**Locating the biaxial strain in the (0001) plane at which GeSn (P3m1) attains a target density**

The question addressed is which biaxial strain in the (0001) plane brings the density of GeSn (P3m1) to 5.63 g/cm³, within 0.02 g/cm³. Answers are obtained from PBEsol calculations carried out in GPAW. Within this study, a crystal can be evaluated at -2, -1, 0, +1 and +2 % only.

Starting at 0 %, one obtains 5.56 g/cm³. The result up to this point is too low. Given that stretching a crystal usually lowers its density, the setting −2 % is examined next. It gives 5.72 g/cm³.

A linear estimate from the two latest runs gives approximately −0.9 %. The nearest available setting is −1 %, where the result is 5.64 g/cm³. This value satisfies the tolerance, and the search therefore ends.